Target: a formation energy of -0.6912 eV/atom within 0.0400 eV/atom, among 9 crystals that contain aluminium. Each candidate is calculated in turn with PET-OMAD-S in UPET.

Each candidate with its mean atomic mass, known beforehand:

| candidate | structure | mean atomic mass (u) |
|---|---|---|
| TiAl2 | Cmmm | 34 |
| Y2AlGaN4 | P2/m | 41 |
| InAlN2 | I-42d | 42 |
| Al5BN6 | P3m1 | 19 |
| AlGaSbN | P3m1 | 58 |
| Ti2NbAl10W3 | P4mm | 63 |
| NbAlN | P4/nmm | 45 |
| AlIn2AsP2 | I-4m2 | 66 |
| Sc4AlGa3N8 | Pm | 33 |

In earlier results for crystals that contain aluminium, mean atomic masses and formation energies mostly rise together: a higher mean atomic mass usually means a higher formation energy. This guides the choice.

First candidate: Y2AlGaN4, -1.1750 eV/atom.

Since the result falls short, the next pick has a higher mean atomic mass: AlGaSbN at 58 u, yielding -0.1356 eV/atom.

A straight line through the last two results puts the target at a mean atomic mass of about 49 u. Nearest among those left is NbAlN (45 u), giving -0.6966 eV/atom.

Close enough to -0.6912 eV/atom, so this is the crystal sought.